Our target is a Young's modulus of 588.19 GPa, within 10.00 GPa, among 13 crystals of space group Fd-3m. Candidates are calculated one at a time with SevenNet-l3i5 in SevenNet.

The following table collects the volume per atom for each candidate, as obtained in earlier calculations.

```
candidate	volume per atom (Å³)
Cd2Ru2O7	12.3
Sc2Sn2O7	12.1
SnTe2	35.5
Si3N4	8.4
CoRh	12.6
SnSe2	28.5
La2Zr2O7	14.7
SnS2	24.4
NiPd	13.4
Sr2NF	19.3
TiVC2	9.6
Ge3N4	10.3
Lu2Mn2O7	11.0
```

Earlier work on crystals of space group Fd-3m shows that their volume per atom and Young's modulus mostly move in opposite directions: a larger volume per atom tends to mean a lower Young's modulus. This informs our choice.

The first candidate is Sr2NF, with a Young's modulus of 80.76 GPa. This is too low, so we turn to a crystal with a smaller volume per atom: Si3N4, whose volume per atom is 8.4 Å³. It gives 583.00 GPa. With 583.00 GPa, Si3N4 lies close enough to 588.19 GPa, and the search ends after two runs.